The question is at which pressure the density of CaMg2Sb2 (P-3m1) reaches 4.16 g/cm³, within 0.01 g/cm³. I answered it with PBEsol calculations in GPAW 26.7.0. Runs are limited to 0, 1, 2 and 3 GPa, and no other settings are available.

The first run, at 0 GPa, gives 3.98 g/cm³. As the value is too low and pressure raises the density, the search shifts to 1 GPa. That run gave 4.07 g/cm³. The linear estimate from the last two runs is about 2.0 GPa. I used the nearest available setting, 2 GPa, and got 4.16 g/cm³. This one is inside the tolerance, which ends the search.